The aim of this part of the work was to locate the strain along [001] under uniaxial stress for which the volume per atom of AlInSbAs (Pmm2) equals 28.841 Å³ within a tolerance of 0.020 Å³. The calculations were carried out with SCAN in VASP. Since runs are possible only at 0, +1.2, +2.4 and +3.6 %, the answer is restricted to these values.

The first calculation, at +1.2 %, gives 28.577 Å³. It is known that stretching a crystal usually gives it more volume. As the current result was too low, this pointed to +2.4 % as the next setting, and the run there gave 28.695 Å³. Drawing a straight line through the last two points suggests that the target is reached at roughly +3.9 %. At the nearest available setting, +3.6 %, the calculation yields 28.837 Å³. This is close enough to the target of 28.841 Å³ to fall within the tolerance, which ended the search.